### A crystal with a target maximum zone-centre phonon frequency without LO shift among crystals of three elements

The question is which of 13 crystals of three elements has a maximum zone-centre phonon frequency without LO shift of 157 cm⁻¹, within 20 cm⁻¹. The maximum zone-centre phonon frequency without LO shift is calculated with rev-vdW-DF2 in CP2K, one candidate at a time.

Previous calculations provide the volume per atom for all candidates, as follows:

```
candidate         structure  volume per atom (Å³)
TaNbN2                P-3m1                10.842
YAlN2                  R-3m                11.565
WTeSe                 P-6m2                23.667
Ti2Se3S                P3m1                21.511
Ga3AlAs4              I-42m                23.750
Zn2TeS                  R3m                24.666
Al3SbAs2               Imm2                25.597
Si3Sn4C                  Pm                23.044
BaPd2Bi2             P4/mmm                28.779
WSnS4                  P2/m                21.416
SiSnC2                P-6m2                17.645
CsGeCl3    cubic perovskite                29.677
In2TeSe                 R3m                33.595
```

The choice of candidates rests on earlier results for crystals of three elements: those with a larger volume per atom mostly have a lower maximum zone-centre phonon frequency without LO shift. The first candidate is Al3SbAs2, with a maximum zone-centre phonon frequency without LO shift of 345 cm⁻¹. The result is above the target, so I took CsGeCl3, with a larger volume per atom of 29.677 Å³. It gives 109 cm⁻¹. A straight line through the last two results puts the target at a volume per atom of about 28.847 Å³. Of those left, BaPd2Bi2 comes nearest (28.779 Å³), and it gives 152 cm⁻¹. This is the crystal in question. The search is finished after three runs.